We look for a crystal with a density of 6.4 g/cm³, allowing 0.1 g/cm³, among 9 crystals of space group P3m1 that contain sulfur. One candidate at a time is calculated with SevenNet-l3i5+D3(BJ) in SevenNet.

Before the search begins, the mean atomic mass is already available for every candidate, as shown below.

| candidate | mean atomic mass (u) |
|---|---|
| Mg2SeS | 39.91 |
| W3MoSe5S3 | 94.88 |
| GaIn3Se3S | 85.39 |
| HfSnSeS3 | 78.73 |
| MgZnSeS | 50.18 |
| ZrSnSe3S | 79.82 |
| GaIn5Se5S | 89.23 |
| HfSnSe3S | 94.36 |
| ZrHfSn2Se2S6 | 71.45 |

Within crystals of space group P3m1 that contain sulfur, the density has mostly been higher where the mean atomic mass is higher, according to earlier results. This rule, limited to crystals of space group P3m1 that contain sulfur, steers the choice of candidates.

The first calculation, for ZrSnSe3S, gives a density of 5.4 g/cm³. The value is too low. A higher mean atomic mass should help, so HfSnSe3S (94.36 u) is next. Its result is 6.4 g/cm³. This is close enough to 6.4 g/cm³, so this crystal is the answer to the search.